**Selecting from films that contain lithium by ionisation energy**

Using r2SCAN in VASP, we calculate the ionisation energy of 11 films that contain lithium one at a time until one reaches 2.62 eV, within 0.20 eV. The geometries were taken from an earlier relaxation with PBEsol, a method different from the one used here. From earlier calculations, the band gap of each candidate is already known, and the values are listed below.

```json
[
  {"candidate": "Li2CO3(001)", "crystal structure": "C2/c", "film": "8.4 Å", "band gap (eV)": 5.8},
  {"candidate": "LiAlO2(001)", "crystal structure": "P4_12_12", "film": "9.4 Å", "band gap (eV)": 4.5},
  {"candidate": "LiAgCl2(11-20)", "crystal structure": "R3m", "film": "8.0 Å", "band gap (eV)": 3.3},
  {"candidate": "Li2PdO2(010)", "crystal structure": "Immm", "film": "7.6 Å", "band gap (eV)": 1.4},
  {"candidate": "Li4HN(001)", "crystal structure": "–", "film": "10 Å, Li at the surface", "band gap (eV)": 1.2},
  {"candidate": "LiNbO2(11-20)", "crystal structure": "P6_3/mmc", "film": "5.8 Å", "band gap (eV)": 0.2},
  {"candidate": "Li3P(10-10)", "crystal structure": "P6_3/mmc", "film": "14.6 Å", "band gap (eV)": 0.6},
  {"candidate": "Li4PC2N3(110)", "crystal structure": "Amm2", "film": "8.0 Å", "band gap (eV)": 3.4},
  {"candidate": "NaLi9O5(311)", "crystal structure": "–", "film": "14 Å, Na at the surface", "band gap (eV)": 1.8},
  {"candidate": "Li3Al3Br2F10(110)", "crystal structure": "–", "film": "9 Å, Br at the surface", "band gap (eV)": 5.3},
  {"candidate": "NaLiAl2O4(010)", "crystal structure": "C2/m", "film": "7.1 Å", "band gap (eV)": 3.8}
]
```

Among films that contain lithium, a larger band gap has mostly gone together with a higher ionisation energy in earlier results. This trend, which we apply only within films that contain lithium, guides our choice. For the first candidate, Li3Al3Br2F10(110), the calculation gives 7.72 eV. That is too high, so the next candidate should have a smaller band gap: Li3P(10-10), with 0.6 eV, which gives 3.88 eV. Since the result is above the target, we turn to a crystal with a smaller band gap, namely LiNbO2(11-20) (0.2 eV). It gives 2.74 eV. This crystal satisfies the target of 2.62 eV, which ends the search.